Which of 11 crystals that contain silicon has a maximum zone-centre phonon frequency without LO shift of 332.60 cm⁻¹, to within 20.00 cm⁻¹? I answer it with rev-vdW-DF2 in CP2K, one candidate after another. The table below lists the mean nearest-neighbour distance of each candidate from earlier calculations.

| candidate | mean nearest-neighbour distance (Å) |
|---|---|
| SiGe3 (C2/m) | 2.42 |
| Si3Sn4C (Pm) | 2.32 |
| SiSe2 (Ibam) | 2.31 |
| Ca2SiO4 (I4/mmm) | 1.95 |
| SiSn (wurtzite) | 2.63 |
| SiGe (P3m1) | 2.40 |
| CoSi (P2_13) | 2.32 |
| SiH2S (P4/mmm) | 1.81 |
| SiSnC2 (P-6m2) | 1.95 |
| SiGe3 (P-4m2) | 2.45 |
| SiGe (zinc blende) | 2.43 |

I let earlier results for crystals that contain silicon guide the choice. In those, the maximum zone-centre phonon frequency without LO shift is mostly lower where the mean nearest-neighbour distance is larger.

1. SiH2S goes first, at 1394.48 cm⁻¹.
2. The value is too high. Next is SiGe3 (P-4m2), with a larger mean nearest-neighbour distance of 2.45 Å, and it gives 382.22 cm⁻¹.
3. That is too high, so I take a crystal with a larger mean nearest-neighbour distance next: SiSn, whose mean nearest-neighbour distance is 2.63 Å. It gives 334.73 cm⁻¹.

That is within the tolerance, so this is the crystal the search was for.